For BaZrO3 (cubic perovskite) I look for the biaxial strain in the (111) plane at which the density comes to 6.05 g/cm³, within 0.02 g/cm³, using PBE calculations in VASP 6.6.1. The runs I have available cover -2, -1, 0, +1 and +2 % and nothing in between.

Starting at -2 %, I find 6.23 g/cm³.
Since the value is too high and stretching a crystal usually lowers its density, I shift to -1 %. The result there is 6.15 g/cm³.
A linear estimate based on the last two runs points to about +0.3 %. At 0 %, the nearest available setting, the result is 6.08 g/cm³.
The last step went the right way but not far enough, so I go on to +2 %. This gives 5.92 g/cm³.
With the target somewhere between the results at 0 % and +2 %, I choose +1 % next. There I get 6.00 g/cm³.
I cannot reach 6.05 g/cm³ with the settings available. The neighbours 0 % and +1 % bracket it without either being within the tolerance. My best choice is 0 %, with 6.08 g/cm³, and a straight line between the two results suggests about +0.4 %.